This problem asks for the pressure that brings the volume per atom of H11C16N3 (P-1) to 8.47 Å³, within 0.06 Å³. Each run is an r2SCAN+D3(BJ) calculation in the unnamed code. A run may be performed at each of the settings 0, 1, 2 and 3 GPa, but at no other setting.

The initial calculation at 0 GPa yields 9.51 Å³. It is known that pressure lowers the volume per atom. As the value so far is too high, the next setting lies on the side this indicates, and the run at 1 GPa gives 8.89 Å³. A linear estimate from the last two results places the target at about 1.7 GPa. The closest setting available, 2 GPa, gives 8.50 Å³. The target is thus met within the tolerance, and the search concludes after three runs.